One at a time, 13 crystals of three elements are calculated with PBE in GPAW until one shows a minimum direct gap of 4.814 eV, within 0.200 eV. The structures used here had been relaxed beforehand with PBEsol.

The table below lists the mean atomic mass, already known, for each candidate.

```
candidate	mean atomic mass (u)
BeWO4 (F-43m)	42.81
Zn2Ga2O5 (P6_3/mmc)	38.91
Li7TaO6 (R3)	23.25
GaAlP2 (Pmn2_1)	39.66
ZnCdSe2 (R3m)	83.93
HfSn3S8 (R-3m)	65.92
HfSn3O8 (C2/m)	55.22
FeSeS (Pmn2_1)	55.63
PtSnS (P2_13)	115.28
ZrHfO4 (I4_1md)	55.62
BSbO4 (I4_1/amd)	32.76
CdZnS2 (R3m)	60.48
GaInS3 (R32)	56.14
```

Since earlier results for crystals of three elements show a higher mean atomic mass mostly going with a smaller minimum direct gap, the candidates are chosen accordingly.

For FeSeS, the first candidate, the result is 1.098 eV. The value falls short, so the choice falls on a lower mean atomic mass: Li7TaO6 (23.25 u) yields 4.738 eV. The crystal thus meets the target within the tolerance, and the search ended.